Target: a volume per atom of 16.277 Å³ for W3Mo (R-3m), within 0.030 Å³. Parameter: biaxial strain in the (0001) plane. Method: EAM in LAMMPS 22 Jul 2025. Permitted settings for the runs: -1, 0, +1 and +2 %.

Run 1 at 0 % gives 15.873 Å³. Stretching a crystal usually gives it more volume, and the value so far is too low. The next run accordingly uses +1 % and yields 16.068 Å³.

The linear estimate is +2.1 %. The next run is therefore at +2 %, and it gives 16.276 Å³. This is within the tolerance, and the search ends.

For reference, the runs are tabulated below in the order in which they were carried out.

| strain (%) | volume per atom (Å³) |
|---|---|
| 0 | 15.873 |
| 1 | 16.068 |
| 2 | 16.276 |